Task: among 9 crystals that contain aluminium, find one with a Debye temperature of 291 K ± 20 K. Each candidate is calculated separately with PET-OMAD-S in UPET. The table gives the known mean atomic mass of every candidate.

| candidate | mean atomic mass (u) |
|---|---|
| ScAlGa2N4 (Cmmm) | 33.43 |
| AlGaSbAs (Pc) | 73.35 |
| Al2GaAs2N (I-4m2) | 47.92 |
| AlGa2In2As5 (R3m) | 77.07 |
| GaAlN2 (Cm) | 31.18 |
| TiNbAlC (P-6m2) | 44.94 |
| Al4CuIr (P4/mmm) | 60.62 |
| Al3SbAs2 (I-4m2) | 58.76 |
| GaAlSb2 (R-3m) | 85.06 |

In earlier results for crystals that contain aluminium, mean atomic masses and Debye temperatures mostly move in opposite directions: a higher mean atomic mass, a lower Debye temperature. The selection follows this trend.

The first candidate is Al2GaAs2N, with a Debye temperature of 406 K. Above the target. Next is Al3SbAs2, whose mean atomic mass is higher at 58.76 u, with a result of 326 K. A straight line through the last two results gives a target mean atomic mass of about 63.50 u. Al4CuIr, at 60.62 u, is the closest one left and yields 317 K. Too high, so next comes a crystal with a higher mean atomic mass: AlGaSbAs, at 73.35 u. It gives 288 K. This crystal is the one sought, and the search ends here.